The aim here is to find the isotropic strain at which Fe2Si (P-3m1) attains a shortest interatomic distance of 2.317 Å, to within 0.006 Å. The answer comes from calculations with PBEsol, run in the unnamed plane-wave code. Within this study, a crystal can be computed at -4.57, -4.33, -1.36, 0 and +0.81 % only.

An initial run is made at -4.57 %, and it gives 2.244 Å. It is well established that stretching the lattice lengthens the bonds. As the current result was too low, the setting -4.33 % was the sensible next choice, and it returned 2.249 Å. A linear estimate from the two most recent results points to roughly -1.07 %. The closest setting that can be used is -1.36 %, and it yields 2.315 Å. That is close enough to the target of 2.317 Å, so the search stops after three runs.

For reference, all of the runs discussed so far are collected in the following table, in the sequence in which they were made.

```
strain (%)  shortest distance (Å)
-4.57                       2.244
-4.33                       2.249
-1.36                       2.315
```